To find which of 10 crystals of space group Pm that contain sulfur comes within 0.050 eV/atom of a formation energy of −0.820 eV/atom, I ran r2SCAN in the unnamed code for one candidate at a time. Earlier calculations already give the volume per atom of every candidate. They are listed below.

| candidate | volume per atom (Å³) |
|---|---|
| Zr2SbAs3S12 | 29.20 |
| Cu4BiSb3S8 | 21.20 |
| Li2Sb2SeS3 | 22.80 |
| Li2Sb2Se3S | 24.15 |
| InCuSeS | 22.83 |
| Al2Cu2S3O | 15.14 |
| Mg2ZnCdS4 | 22.53 |
| Y2Au2SO3 | 18.24 |
| MgMnCu4Si2S8 | 18.51 |
| Al2Cu2SO3 | 11.23 |

In earlier results for crystals of space group Pm that contain sulfur, the formation energy was mostly higher where the volume per atom was larger. I took this as the guide for the search.

I started with Al2Cu2SO3. Its formation energy comes out as −1.737 eV/atom. The result is below the target, so I took MgMnCu4Si2S8, with a larger volume per atom of 18.51 Å³. It gives −0.803 eV/atom. So this crystal is the one that was wanted, and no further candidates need to be checked.